This section determines the pressure at which GeSn (zinc blende) has a density of 5.63 g/cm³, within 0.03 g/cm³, using PET-OMat-S in UPET. Only the following settings are available for the runs: 0, 1.5, 3, 4.5 and 6 GPa.

The search begins at 0 GPa, which gives 5.30 g/cm³.

Because pressure raises the density, a value that is too low calls for a move toward 1.5 GPa. The run there gives 5.46 g/cm³.

The last two runs, joined by a straight line, point to about 3.1 GPa. Taking the nearest setting, 3 GPa, gives 5.61 g/cm³.

This meets the target: at 3 GPa, the value is 5.61 g/cm³, after three runs in total.